### Screening of crystals that contain barium for a chosen volume per atom

Using GPAW 26.7.0 with r2SCAN, the volume per atom was computed candidate by candidate to find which of 10 crystals that contain barium comes to 32.9 Å³ within 0.8 Å³. The table that follows gives the mean atomic mass of each candidate, known in advance.

```
candidate   structure  mean atomic mass (u)
Ba2IrO4        I4/mmm                  75.8
Ba3Ti2TaO9     P4/mmm                  55.5
BaZr2PbO6      P4/mmm                  62.3
Ba2CoMoO6       Fm-3m                  52.6
Ba2ScTaO6        Amm2                  59.7
BaAu5          P6/mmm                 187.0
BaS         rock salt                  84.7
BaNaP6             Cm                  43.3
Ba2Bi          I4/mmm                 161.2
BaCu2O2        I4/mmm                  59.3
```

In earlier results for crystals that contain barium, a higher mean atomic mass usually came with a larger volume per atom. Candidates were selected with this in mind.

For Ba2CoMoO6, the first candidate, the result is 13.1 Å³.

Since the value is below the target, the next choice is Ba2Bi, whose mean atomic mass is higher at 161.2 u. The result is 45.9 Å³.

Too high. A crystal with a lower mean atomic mass is chosen, BaS (84.7 u), and gives 33.4 Å³.

This matches 32.9 Å³ within the tolerance, and the search ends with this crystal.